### Adjustment of strain along [1-100] under uniaxial stress to reach a prescribed volume per atom for Ag (R-3m)

For Ag (R-3m), the strain along [1-100] under uniaxial stress giving a volume per atom of 17.471 Å³ within 0.010 Å³ is located with r2SCAN calculations in VASP. Results can be obtained at -3, -1.5, 0, +1.5 and +3 % and at no intermediate or additional settings.

At 0 %, a value of 17.323 Å³ is obtained. It is known that stretching a crystal usually gives it more volume. With the current value too low, +3 % was therefore chosen next, and 17.475 Å³ was obtained. Since the target is reached within the tolerance, the search is complete.